For YCuO2 (R-3m), the strain along [0001] under uniaxial stress is sought at which the band gap equals 3.474 eV to within 0.004 eV. The runs were made in GPAW 26.7.0 with TASK. Prior to these calculations, all structures were relaxed with PBEsol. Only the settings -0.5, 0, +0.5 and +1 % are available for the runs.

A first run was made at +1 %, giving 3.527 eV. The first run used an extreme setting and gave too high a value. The search can therefore proceed in one direction only, and 0 % is selected next. The result is 3.473 eV. The tolerance is met, so the search is ended here.